At which strain along [001] under uniaxial stress does the birefringence of CuBC4N4 (P-43m) come to 0.002, within 0.003? We settle this by calculations with EV93 in VASP 6.6.1. The geometries used here come from an earlier relaxation with r2SCAN. Calculations are available only at the following settings: -4.5, -3, -1.5 and 0 %.

The first run, at -3 %, gives -0.034. The value is too low, and the direction to move is not yet known, so a second run follows at -4.5 %. It yields -0.051.

Drawing a straight line through the two most recent results, the target lies at roughly +0.2 %. At the nearest setting, 0 %, the result is 0.000. Since this agrees with 0.002 within the tolerance, the search is complete after three runs.